At which biaxial strain in the (100) plane does the volume per atom of Zr2TiGeO8 (Cm) come to 13.68 Å³, within 0.02 Å³? I answered this with rigid-ion Morse calculations in LAMMPS 22 Jul 2025. The available settings are 0, +1, +2 and +3 %. No runs are possible between or beyond these values.

At 0 %, the first run gave 13.39 Å³. At this point the result was too low. It is known that stretching a crystal usually gives it more volume, and that told me which side to search on. The next setting was +1 %, with a result of 13.54 Å³. A linear estimate from the last two runs points to about +1.9 %. I used +2 %, the closest available setting, and it gave 13.69 Å³. Since this lies within the tolerance, no further runs were needed. The search took three runs in total.